The question is which of 16 sheets that contain selenium has an electron affinity of 5.04 eV, within 0.06 eV. The electron affinity is calculated with rev-vdW-DF2 in VASP, one candidate at a time.

Earlier calculations provide the band gap of all candidates, as summarized below.

| candidate | form | band gap (eV) |
|---|---|---|
| Zr2Se3S | single layer | 0.471 |
| Ge2Bi2Se5 | 2 layers | 0.424 |
| Ge4SeS3 | single layer | 1.138 |
| HfSe2 | 4 layers | 0.397 |
| SnSe2 | single layer | 0.695 |
| Hf2Se3S | 2 layers | 0.476 |
| BiSb3Se6 | 2 layers | 0.309 |
| InSe | single layer | 1.487 |
| Sb6Te7Se2 | single layer | 0.712 |
| WSe2 | turned 180°, Se over Se | 1.473 |
| MnGeP2Se6 | 2 layers | 0.549 |
| GaSe | parallel, Se over Ga | 1.348 |
| AlIn2Se3 | 2 layers | 1.335 |
| BiSb3Te2Se4 | 3 layers | 0.410 |
| PtSnP2Se6 | 2 layers | 0.802 |
| W2SeS3 | 4 layers | 1.006 |

Among sheets that contain selenium, a larger band gap mostly goes with a smaller electron affinity, according to earlier results. The search uses this trend to pick the next candidate.

1. GaSe comes first and gives 4.32 eV.
2. A value that is too low calls for a smaller band gap, so PtSnP2Se6, whose band gap is 0.802 eV, is calculated next, giving 4.75 eV.
3. From a linear estimate, the target should correspond to a band gap of about 0.434 eV. Next is Ge2Bi2Se5, whose band gap of 0.424 eV is nearest to that, giving 5.05 eV.

The search therefore ends here, with this crystal as the one sought.